At which share of Y replaced by Ni does the mean nearest-neighbour distance of YAl (CsCl type) come to 2.757 Å? The tolerance is 0.030 Å. To answer this, I ran PBEsol calculations in VASP. Runs are possible only at the following settings: 0, 25, 50, 75 and 100 %.

At 25 %, the first run gives 2.988 Å. This value is too high. One run does not show which way to go. So a second run is made at 0 %. It gives 3.086 Å.

I drew a straight line through the last two results. It meets the target at about 84 %. The nearest setting is 75 %, which gives 2.675 Å. A straight line through the last two runs reaches the target at about 60 %. The nearest available setting is 50 %. It gives 2.819 Å. No setting meets the target of 2.757 Å. It falls between the results for 50 % and 75 %, which are neighbours. Both results miss the tolerance. The best choice is 50 %, which gives 2.819 Å. Linear interpolation puts the target at about 61 %.